Here I look among 15 films with (100) faces that contain nickel for one with a density of states near the Fermi level of 0.87 states/eV per atom within 0.03 states/eV per atom, calculating each candidate in turn with PBEsol in the unnamed plane-wave code.

I start from the mean nearest-neighbour distances found in earlier calculations, listed here for each candidate.

| candidate | crystal structure | film | mean nearest-neighbour distance (Å) |
|---|---|---|---|
| Co2Ni3Pd5Ge10(100) | – | 9 Å, Co at the surface | 2.36 |
| Al7Ni2Cu9(100) | – | 9 Å, Ni at the surface | 2.44 |
| Ti2InNi2(100) | P4_2/mnm | 6.8 Å | 2.46 |
| Th3LaNi4(100) | – | 14 Å, La at the surface | 2.70 |
| NiPtSiGe(100) | Pmn2_1 | 7.0 Å | 2.33 |
| Ni5Pd(100) | – | 8 Å, Ni at the surface | 2.39 |
| Al3NiRu(100) | I4mm | 7.6 Å | 2.46 |
| GaNiPdAs(100) | Pmn2_1 | 7.0 Å | 2.36 |
| MnGaNi2(100) | I4/mmm | 3.7 Å | 2.41 |
| CoNiSi2(100) | P2_1 | 13.2 Å | 2.26 |
| Ni3Sn2(100) | Pnma | 14.1 Å | 2.51 |
| NiPtSi(100) | I-4m2 | 9.7 Å | 2.34 |
| Ta2Ni3(100) | P4/nmm | 9.4 Å | 2.50 |
| Co4NiPd2(100) | – | 10 Å, Ni at the surface | 2.42 |
| Ca5Co6Ni4Si10(100) | – | 10 Å, Ni at the surface | 2.37 |

I choose using a trend from earlier results for films with (100) faces that contain nickel: where the mean nearest-neighbour distance is larger, the density of states near the Fermi level is mostly higher as well.

I start with Al7Ni2Cu9(100), whose density of states near the Fermi level comes out as 0.50 states/eV per atom.

Since that falls short, I pick Ta2Ni3(100), with the larger mean nearest-neighbour distance of 2.50 Å. Its result is 0.87 states/eV per atom.

This crystal meets the requirement, and the search ends.